Selecting from films that contain oxygen by electron affinity

Target electron affinity 1.03 eV, tolerance 0.20 eV, among 10 films that contain oxygen. Calculations one candidate at a time, r2SCAN in VASP 6.6.1. The structures used here were first relaxed with LDA.

Known band gap per candidate, taken from previous calculations:

| candidate | crystal structure | film | band gap (eV) |
|---|---|---|---|
| V2O5(010) | Pmmn | 5.8 Å | 1.312 |
| MgZnO2(11-20) | R3m | 8.0 Å | 2.337 |
| Ti3O5(001) | Cmcm | 4.9 Å | 1.213 |
| MgO(001) | rock salt | 10.4 Å | 4.338 |
| Ba2SnO4(001) | – | 13 Å, Ba at the surface | 3.163 |
| ZrO2(100) | Pca2_1 | 7.8 Å | 4.068 |
| AlGaO3(11-20) | R3c | 9.7 Å | 2.987 |
| Mg2ZnO3(100) | P2_1/m | 5.1 Å | 1.418 |
| TiO2(110) | P4_2/mnm | 6.4 Å | 2.844 |
| MgSiO3(001) | Pnma | 9.5 Å | 4.287 |

For films that contain oxygen, band gap and electron affinity have mostly moved in opposite directions in earlier results: a larger band gap, a smaller electron affinity. Candidates are picked accordingly.

First candidate: TiO2(110), with an electron affinity of 5.04 eV.

The result is too high. The next candidate is MgO(001), with a larger band gap of 4.338 eV. It gives 1.08 eV.

That matches the target within tolerance. The search ends with this crystal.